Finding a target band gap among crystals that contain potassium

Among 11 crystals that contain potassium, which one has a band gap of 2.070 eV to within 0.200 eV? We calculate the band gap with optB88-vdW in SIESTA, taking one candidate at a time.

Earlier calculations provide the formation energy of every candidate. These values are collected in the following table.

```
candidate,structure,formation energy (eV/atom)
KBi2,cubic Laves,-0.36
KPbCl3,cubic perovskite,-1.69
RbKS3,Cmc2_1,-1.16
K5Br2Cl3,Immm,-2.27
K4Bi2O5,Amm2,-1.50
KTa2AgS6,Cmmm,-1.05
KLaZr2O6,P4/mmm,-3.67
KLiTaNbO6,C2,-2.89
KLaTa2O6,Fm-3m,-3.24
K2MgCl4,I4/mmm,-2.43
KSrZrNbO6,F-43m,-3.33
```

We know from earlier results that, within crystals that contain potassium, a higher formation energy usually comes with a smaller band gap, and we let this guide the choice.

1. The first candidate is RbKS3. Its band gap is 1.211 eV.
2. Since the value is too low, we choose KPbCl3, which has a lower formation energy of −1.69 eV/atom. The calculation yields 2.162 eV.

With this value inside the tolerance, the search is complete after two runs, and this crystal is the one sought.